Lattice parameter c of FePd (P4/mmm) as a function of pressure

Goal of this search: a lattice parameter c of 3.631 Å for FePd (P4/mmm), with a tolerance of 0.003 Å. The setting varied is pressure. Calculations use PET-OMat-S in UPET. We may pick from 0, 2.5, 5, 7.5 and 10 GPa. No other setting can be run.

We start at 0 GPa. The result is 3.683 Å.

We know that pressure usually shortens the lattice parameters. The current value is too high. This points to 5 GPa as the next setting. The result is 3.651 Å.

By a straight line through the last two points, the target lies at about 8.1 GPa. The run at 7.5 GPa, the nearest setting, gives 3.633 Å.

It meets the tolerance. In total the search took three runs.

The next table collects the runs described above. Their order is the order in which they were made.

| pressure (GPa) | c (Å) |
|---|---|
| 0 | 3.683 |
| 5 | 3.651 |
| 7.5 | 3.633 |